Which of the crystals of space group R-3m meets the minimum direct gap requirement

We search 9 crystals of space group R-3m for a minimum direct gap of 2.60 eV within 0.10 eV, running RPBE in Quantum ESPRESSO on one candidate after another. We relax all structures with PBE before these calculations. The table below lists the known mean atomic mass of each candidate.

```
candidate  mean atomic mass (u)
ZrSiO4                    30.55
SnPbTe2                  145.28
ScGaN2                    35.67
ScAlN2                    24.99
HfSiO4                    45.10
BaMgC2O6                  28.17
ScInN2                    46.95
K4ZnP2                    40.53
Pb8TeSeS6                128.53
```

Earlier results for crystals of space group R-3m show that a higher mean atomic mass mostly goes with a smaller minimum direct gap. This guides the choice of the next candidate. The search begins with ScInN2. Its minimum direct gap comes out at 2.39 eV. Below target. Next comes K4ZnP2, with a lower mean atomic mass (40.53 u), and the result is 1.21 eV. The value for K4ZnP2 goes the wrong way despite its mean atomic mass. The rule of thumb has limits, and the search carries on. To raise the value, we pick a crystal with a lower mean atomic mass, ScAlN2 at 24.99 u. It gives 2.63 eV. That result matches the target within the tolerance, and this crystal is the one the search looks for.